The aim is to find the share of B replaced by Al that brings the maximum zone-centre vibration frequency of BN (zinc blende) to 1160.84 cm⁻¹ within 20.00 cm⁻¹, using r2SCAN calculations performed in the unnamed plane-wave code. The available runs are restricted to the settings 0, 25, 50, 75 and 100 %.

The initial run is made at 100 % and gives 727.74 cm⁻¹. Because the initial run was made at the extreme setting and its value was too low, the search could continue in one direction only. At 50 % the value is 951.53 cm⁻¹.

A straight line through the last two runs reaches the target at about 3 %. The nearest available setting is 0 %, which gives 1169.58 cm⁻¹. The result agrees with the target of 1160.84 cm⁻¹ within the tolerance, so no further run is needed.